This search goes through 8 crystals that contain sulfur, calculating the formation energy of each in turn with PBE in Quantum ESPRESSO, until one reaches -1.28 eV/atom within 0.04 eV/atom.

For guidance, the known mean atomic mass of each candidate appears in the following table.

| candidate | mean atomic mass (u) |
|---|---|
| MnFeSO (Cm) | 39.7 |
| Zn4SnS5 (I-4m2) | 54.1 |
| HgPbSeS (Pmm2) | 129.7 |
| BaPb3S2O10 (Cm) | 61.4 |
| Zr4HfS10 (R-3m) | 57.6 |
| Y2MgSnS6 (P-6m2) | 51.3 |
| CdHg5S6 (Pm) | 109.0 |
| Hg5Te4S (I4/mmm) | 154.5 |

Among crystals that contain sulfur, earlier results show that a higher mean atomic mass mostly goes with a higher formation energy, and the choice follows this.

With CdHg5S6 as the starting point, the result is -0.22 eV/atom.

That is too high, so a crystal with a lower mean atomic mass is next: Y2MgSnS6, whose mean atomic mass is 51.3 u. It gives -1.29 eV/atom.

The search ends here, after two runs: this crystal meets the target, -1.28 eV/atom.